The search is for a crystal among 8 crystals that contain vanadium whose Fermi velocity is 2.856 ×10⁵ m/s within 0.030 ×10⁵ m/s. Calculations with vdW-DF-cx in SIESTA 5.4.2 are done for one candidate at a time. The crystal structures had been relaxed beforehand with PBE, a different method from the one used here.

For each candidate, the mean atomic mass is already available:

| candidate | structure | mean atomic mass (u) |
|---|---|---|
| NbVAsP | Imm2 | 62.44 |
| NbVN2 | P3m1 | 42.97 |
| HfVAsP | Imm2 | 83.83 |
| V2H | C2/m | 34.30 |
| HfVN2 | P-6m2 | 64.36 |
| ScNbVMo | Pm | 71.19 |
| TaVAsP | Imm2 | 84.45 |
| VSiGe | I4mm | 50.55 |

Among crystals that contain vanadium, Fermi velocity mostly falls as mean atomic mass rises according to earlier results. This trend was used to pick the next candidate.

A first calculation for HfVN2 yields 3.205 ×10⁵ m/s.

This is too high, so a crystal with a higher mean atomic mass is taken next: ScNbVMo, with a mean atomic mass of 71.19 u. It gives 2.841 ×10⁵ m/s.

This crystal is thus the one that was sought, found after two runs.